Which of the crystals that contain gallium has the wanted minimum direct gap

Task: pick out, from 15 crystals that contain gallium, one with a minimum direct gap of 4.4 eV (within 0.2 eV). The minimum direct gap comes from PBE0@PBE runs in GPAW, one crystal per run. The structures were relaxed beforehand with PBEsol. We start from the mean atomic mass, which is known for all candidates:

```
candidate,mean atomic mass (u)
GaAlAs2 (P-4m2),61.6
BaHfGa2O6 (I-42m),55.1
AlGaO3 (R-3),28.9
GaN (NiAs type),41.9
Y2GaInO6 (P-6m2),45.8
AlGaIn2S6 (R3),51.9
SrGa2As2 (P2_1/c),75.4
TaGaO4 (I4_1/amd),52.4
LaYGa2O6 (R32),46.3
Zn4Ga2O7 (P6_3/mmc),39.5
AlGa2As3 (P3m1),65.2
Ga5InN6 (P3m1),45.6
Zn2AlGa3O8 (R-3m),35.4
Ga3P2N (Cc),47.5
AlGa2N3 (Cm),34.7
```

Earlier results for crystals that contain gallium show a pattern. Those with a higher mean atomic mass mostly have a smaller minimum direct gap. This guides our choice.

First up is AlGa2As3, with a result of 2.2 eV. A lower mean atomic mass should bring the value up. So we try Ga3P2N, at 47.5 u. The result is 2.6 eV. The value falls short. We choose AlGa2N3 next, since its mean atomic mass, 34.7 u, is lower. It gives 4.5 eV. That is the crystal we wanted. It took three runs.